Search among crystals that contain cadmium by shear modulus

This section searches 11 crystals that contain cadmium for one with a shear modulus of 73.8 GPa, within 2.0 GPa, calculating one candidate at a time with MACE-MPA-0 in MACE.

The table below lists the formation energy of each candidate, taken from earlier calculations.

| candidate | structure | formation energy (eV/atom) |
|---|---|---|
| Cd4B3SbO10 | Cm | -1.8259 |
| Mn3CdSe4 | P3m1 | -0.4707 |
| Al4CdCo | Pmma | -0.1821 |
| CdSiH2O4 | Pm | -1.6975 |
| MnCdTe2 | R-3m | -0.2258 |
| Al2Cd3SnO8 | Cm | -1.9642 |
| CdCu2SiSeS3 | Cm | -0.4816 |
| CdCu2SnSe3S | Cm | -0.3911 |
| Al4CdCuO8 | F-43m | -2.4902 |
| LiLaCdP2 | Pmmm | -0.7425 |
| CaMg3CdO5 | Imm2 | -2.4533 |

In earlier results for crystals that contain cadmium, those with a higher formation energy were mostly the ones with a lower shear modulus. This is used to pick the next candidate.

First comes MnCdTe2, whose shear modulus comes out as 18.6 GPa.

The next candidate, CaMg3CdO5, has a lower formation energy (-2.4533 eV/atom), as the last result was too low. It gives 75.2 GPa.

That is close enough to 73.8 GPa, so the search stops after two runs.